# Matching a target band gap within crystals of space group R-3m

A crystal is sought among 11 crystals of space group R-3m whose band gap lies within 0.050 eV of 1.289 eV. The candidates are calculated in turn with PBEsol, run in FLEUR MaX-R8.1. The structures were not relaxed with the method used here but were obtained earlier with PBE. The mean atomic mass of each candidate is known beforehand. The values are:

```
candidate   mean atomic mass (u)
MgCdS2                      50.2
LiGaF4                      25.4
Cu3Au3Sn2                  127.4
HfCrC2                      63.6
LiY3Hg2Pd2                 111.0
KBiO2                       70.0
LiBiO2                      62.0
NaBiO2                      66.0
CuCrO2                      36.9
MgPbSe2                     97.4
Ti4VC5                      30.2
```

For crystals of space group R-3m, earlier results suggest that a higher mean atomic mass usually comes with a smaller band gap, so the choice follows that trend.

The calculation for Cu3Au3Sn2, the first candidate, gives a band gap of 0.000 eV.

The value is too low. Moving to a lower mean atomic mass, we calculate MgPbSe2, whose mean atomic mass is 97.4 u, and obtain 0.713 eV.

A straight line through the last two results puts the target at a mean atomic mass of about 73.2 u. Of the remaining candidates, KBiO2 comes nearest (70.0 u) and gives 0.859 eV.

This is too low, so a crystal with a lower mean atomic mass is taken next: LiBiO2, with 62.0 u. It gives 1.092 eV.

Joining the last two results by a straight line gives a mean atomic mass of about 55.2 u for the target. Among those left, MgCdS2 is closest, at 50.2 u, and it gives 1.282 eV.

With a result this close to 1.289 eV, this crystal is the one looked for, and the search is complete.